For 13 crystals of space group R-3, the minimum direct gap is computed one by one with r2SCAN+rVV10 using VASP, until a value of 2.85 eV within 0.20 eV is found. All crystal structures had first been relaxed with r2SCAN before the values were calculated. The candidates are listed below together with their known mean atomic mass.

```
candidate  mean atomic mass (u)
Ba2TaBiO6                 76.06
TaSn2BiO6                 72.33
TaPb2BiO6                 90.03
TlAsF6                    49.16
Ca3WO6                    40.01
MnGeO3                    35.11
MgSnO3                    38.20
KAsF6                     28.50
ScCu3Se3                  67.50
KSbO3                     41.77
AgSbO3                    55.53
RbAsF6                    34.30
ZnSiO3                    28.29
```

In earlier results for crystals of space group R-3, the mean atomic mass and the minimum direct gap mostly change in opposite directions: a higher mean atomic mass is accompanied by a smaller minimum direct gap. The choice of candidates follows this trend.

The first crystal calculated is MgSnO3, with a minimum direct gap of 3.64 eV.

Since the result is too high, a higher mean atomic mass is required. The candidate TlAsF6 (49.16 u) gives 5.44 eV.

Contrary to the rule of thumb, the result for TlAsF6 moved away from the target. The mean atomic mass is therefore not a sufficient guide, and the search is continued. Since the result is too high, a higher mean atomic mass is required. The candidate Ba2TaBiO6 (76.06 u) gives 2.91 eV.

The target, 2.85 eV, is met by this crystal, which is therefore the one sought.